Searching selenium-doped crystals that contain sulfur for a wanted substitution energy

The question is which of 8 selenium-doped crystals that contain sulfur has a substitution energy of -0.14 eV, within 0.02 eV. The substitution energy is calculated with LDA in CP2K, one candidate at a time. Earlier calculations already give the distance to the site's neighbours of every candidate. They are listed below.

| candidate | crystal structure | defect | mean distance to neighbours (Å) |
|---|---|---|---|
| MgSnTeS | R3m | Se-doped, cell of 52 atoms | 2.74 |
| Cu3TeS3Cl | R3m | Se-doped, cell of 32 atoms | 2.36 |
| CdZnS2 | P3m1 | Se-doped, cell of 36 atoms | 2.48 |
| InSbTe2S | R3m | Se-doped, cell of 35 atoms | 2.76 |
| HgS | zinc blende | Se-doped, cell of 32 atoms | 2.62 |
| Ge4SnTe4S | R3m | Se-doped, cell of 30 atoms | 2.87 |
| ZnHgS2 | Cm | Se-doped, cell of 36 atoms | 2.49 |
| TeS3 | Im-3m | Se-doped, cell of 32 atoms | 2.60 |

Earlier results for selenium-doped crystals that contain sulfur point to a rule that holds for most of them: a larger distance to the site's neighbours goes with a lower substitution energy. The candidates were picked on that basis. The search begins with Se-doped CdZnS2, whose substitution energy is 0.35 eV. The result is above the target, so I took Se-doped HgS, with a larger distance to the site's neighbours of 2.62 Å. It gives 0.17 eV. A linear estimate through the last two results puts the distance to the site's neighbours at about 2.86 Å. The nearest remaining crystal, Se-doped Ge4SnTe4S at 2.87 Å, gives -0.22 eV. The linear estimate from the last two results is a distance to the site's neighbours of about 2.82 Å. The closest remaining candidate is Se-doped InSbTe2S, at 2.76 Å, giving -0.13 eV. This is the crystal in question. The search is finished after four runs.